### The substitution energy of sodium-doped crystals and the search for a set value

The task: find, among 11 sodium-doped crystals, one with a substitution energy of 1.90 eV, to within 0.10 eV. Each candidate is calculated separately with PBEsol in Quantum ESPRESSO.

Here is the change in volume per atom for each candidate, taken from earlier calculations.

```
candidate   crystal structure                      defect  change in volume (%)
CaLa2S4                 I-42d  Na-doped, cell of 28 atoms                 -0.03
KCl                 rock salt  Na-doped, cell of 32 atoms                 -1.61
CaLi2             cubic Laves  Na-doped, cell of 24 atoms                 -0.81
Ca2Si                    Pnma  Na-doped, cell of 24 atoms                 -1.49
HfNb2CN2                P-3m1  Na-doped, cell of 24 atoms                 -0.22
LiIn2AgTe4                I-4  Na-doped, cell of 32 atoms                  2.01
TiN                 rock salt  Na-doped, cell of 54 atoms                  0.47
LaCu2                  P6/mmm  Na-doped, cell of 36 atoms                 -0.46
CsRb3H4                 Pm-3m  Na-doped, cell of 32 atoms                 -4.69
KH                  rock salt  Na-doped, cell of 32 atoms                 -2.10
Li2O             antifluorite  Na-doped, cell of 24 atoms                  5.81
```

We use a trend from earlier results. In sodium-doped crystals, the substitution energy is mostly higher when the change in volume per atom is larger.

The search begins with Na-doped LaCu2, which gives 1.76 eV. The result is below the target. Next: a crystal with a larger change in volume per atom, namely Na-doped CaLa2S4 (-0.03 %). Result: 3.22 eV. The result is above the target. Next: a crystal with a smaller change in volume per atom, namely Na-doped HfNb2CN2 (-0.22 %). Result: 1.81 eV. The result is within the tolerance of the target. We have found the crystal.